Task: tune the share of In replaced by Al until MgIn2S4 (spinel) has a band gap of 1.88 eV, within 0.05 eV. All runs are RPBE in SIESTA. The available settings are limited to 0, 25, 50, 75 and 100 %, and the answer must be sought among these.

First run at 0 %: 1.65 eV. First run was at the edge of the available settings, and the value fell short. That leaves only settings on one side to try. Running 25 % next: 1.72 eV. From a straight line through the two latest results, the target should be near 82 %. At 75 %, the closest option, the result is 1.85 eV. This falls within the tolerance of the target, and the search ends after three runs.